# Crystals of space group R3m: selecting by minimum direct gap

The task is to find, among 11 crystals of space group R3m, one with a minimum direct gap of 0.798 eV, within 0.080 eV. Candidates are calculated one by one with WC in GPAW 26.7.0. Earlier calculations give the volume per atom of each candidate:

```
candidate  volume per atom (Å³)
Ga2AsP                   21.771
ZrSiC2                   13.146
GaInP2                   22.896
NaGeNO                   17.659
Zn2AsI                   26.740
GaAlSb2                  28.819
InBN2                    10.395
SrPH                     20.037
ZnBeSe2                  19.639
MgZnO2                   11.841
ScBN2                     9.783
```

In crystals of space group R3m, the minimum direct gap is mostly smaller where the volume per atom is larger. Earlier results show this, and we use it to choose. Start with SrPH. Result: 1.570 eV. Too high. Next comes a crystal with a larger volume per atom, Zn2AsI (26.740 Å³). Result: 0.275 eV. Draw a straight line through the last two results. The target falls at a volume per atom of roughly 24.033 Å³. Next: GaInP2, with 22.896 Å³. It gives 0.626 eV. Linear estimate from the last two results: a volume per atom of about 21.012 Å³. The nearest remaining candidate is Ga2AsP (21.771 Å³). Result: 0.849 eV. That is close enough to 0.798 eV. This crystal is the answer.